# Finding the share of In replaced by Ga that gives ScIn3O6 (R3) a chosen electronic permittivity

The question here is at which share of In replaced by Ga the electronic permittivity of ScIn3O6 (R3) reaches 4.592, within 0.010. We answer it with PBE calculations in VASP 6.6.1. The list of possible settings is short: 0, 33.3, 66.7 and 100 %. Nothing outside that list can be run.

A first run at 0 % gives 4.873. Since the first run sat at one end of the range and its value was already too high, there is only one direction left to go. So we move to 66.7 %, which gives 4.731.

We moved in the right direction but fell short. The next run is further on, at 100 %, and gives 4.591. This is close enough to 4.592, and we can stop after three runs. If we interpolate between the runs, we would hit exactly 4.592 at about 99.8 %.